This search looks among 11 crystals of space group P6_3/mmc for one whose volume per atom is 13.238 Å³ within 0.600 Å³, calculating candidates one by one with SevenNet-0 in SevenNet 0.13.0.

For each candidate, the mean atomic mass is already available, as shown in the following table.

| candidate | mean atomic mass (u) |
|---|---|
| YVO3 | 37.6 |
| In3Ag | 113.1 |
| CoPd3 | 94.5 |
| AlInTe3 | 104.9 |
| AgC | 59.9 |
| KLaO2 | 52.5 |
| LiPt2Sn | 129.0 |
| CsCuCl3 | 60.6 |
| TiCr2 | 50.6 |
| MnWSn | 119.2 |
| LaCrO3 | 47.8 |

For crystals of space group P6_3/mmc, earlier results indicate that the volume per atom is mostly larger where the mean atomic mass is higher, and the search made use of this. Starting with MnWSn, the calculated volume per atom is 16.963 Å³. The result is above the target, so AlInTe3, with a lower mean atomic mass of 104.9 u, is calculated next and gives 32.417 Å³. The result for AlInTe3 moved away from the target, against the rule of thumb, so the mean atomic mass is not all that counts. The search continues. Since the result lies above the target, we turn to a crystal with a lower mean atomic mass, namely YVO3 (37.6 u), which yields 13.233 Å³. This is the crystal that was sought, and the search ends here.